Which value of the biaxial strain in the (001) plane gives GaP (zinc blende) the required mean nearest-neighbour distance

The task: find the biaxial strain in the (001) plane at which GaP (zinc blende) has a mean nearest-neighbour distance of 2.374 Å, give or take 0.001 Å. Each trial is a PBE calculation run in VASP 6.6.1. For this exercise, a calculation can be done at -1, -0.5, 0, +0.5 and +1 %, but not in between or beyond these values.

We start at 0 %. The result is 2.383 Å. With the result too high, we use a piece of physics: stretching a crystal usually moves its atoms apart. That puts the next setting at -1 %, and the calculation gives 2.374 Å. That is within the tolerance of the target, so no further runs are needed.